Finding a crystal with a wanted minimum direct gap among crystals of space group R3

This part looks for a crystal among 17 crystals of space group R3 whose minimum direct gap is 0.764 eV, with a tolerance of 0.100 eV. Candidates are calculated one after the other with PBEsol, using GPAW 26.7.0. The mean atomic mass of each candidate is already known and is listed in the table below.

```
candidate   mean atomic mass (u)
NaLiNb2O6                   31.2
VBe2BO6                     17.6
AlGa2InS6                   47.4
Al2Se3                      58.2
WSi3Pb3O12                  56.9
Al2Te3                      87.4
Sc2AlInS6                   42.4
MgZn5Se6                    68.8
WSn3Pb3O12                  71.2
Ce2SnPbO6                   70.2
NaLiBi2O6                   54.4
Mg6TeSeS4                   40.1
Al2S3                       30.0
AlFe2BiO6                   44.4
Zr3Si3N8                    33.6
MgTiAs2S6                   41.4
YScAl2O6                    28.4
```

Among crystals of space group R3, the minimum direct gap has mostly been found to decrease as the mean atomic mass becomes higher in earlier results, so this helped decide which candidate to try next. The search starts with NaLiNb2O6, which gives 3.298 eV. The result lies above the target, so WSn3Pb3O12 is tried next, as its mean atomic mass is higher (71.2 u). It gives 2.249 eV. The value is too high. The next choice is therefore Al2Te3, which has a higher mean atomic mass of 87.4 u, and its result is 0.736 eV. This is within the tolerance of the target, so this crystal is the one that was looked for.